Finding a crystal with a given longitudinal speed of sound among crystals of space group I-42m that contain tellurium

Among 10 crystals of space group I-42m that contain tellurium, the one with a longitudinal speed of sound of 3.21 km/s is to be found, to within 0.04 km/s. The candidates are calculated one at a time in the unnamed plane-wave code with PBEsol. The table below gives the known mean atomic mass of all candidates.

```
candidate   mean atomic mass (u)
MgCu2GeTe4                    92
Ag2HgSiTe4                   119
Mg2GaAgTe4                    92
Tl2HgSiTe4                   143
CdAg2SiTe4                   108
Mg2AlCuTe4                    81
Cu3SbTe4                     103
Ga2HgTe4                     121
CdAu2SiTe4                   131
In2HgTe4                     134
```

Among crystals of space group I-42m that contain tellurium, a higher mean atomic mass has mostly been found together with a lower longitudinal speed of sound in earlier results. The search is guided by this rule.

The first candidate is Mg2GaAgTe4, for which a longitudinal speed of sound of 3.52 km/s is obtained. This result is too high, so a crystal with a higher mean atomic mass is chosen next: Cu3SbTe4, whose mean atomic mass is 103 u. It gives 3.62 km/s. The result for Cu3SbTe4 has moved away from the target, against the rule of thumb. So mean atomic mass is not all that counts, and the search is continued. A higher mean atomic mass should bring the value down, so Ga2HgTe4 is chosen, with 121 u. Its result is 2.91 km/s. By a linear estimate through the last two points, a mean atomic mass of about 113 u would be needed. Of the candidates not yet calculated, CdAg2SiTe4 comes nearest, at 108 u, and its result is 3.41 km/s. If a straight line is drawn through the last two results, the target is expected at a mean atomic mass of about 113 u. The closest candidate left is Ag2HgSiTe4 (119 u), for which 3.23 km/s is obtained. With this crystal the target is reached, so no further candidates need to be calculated.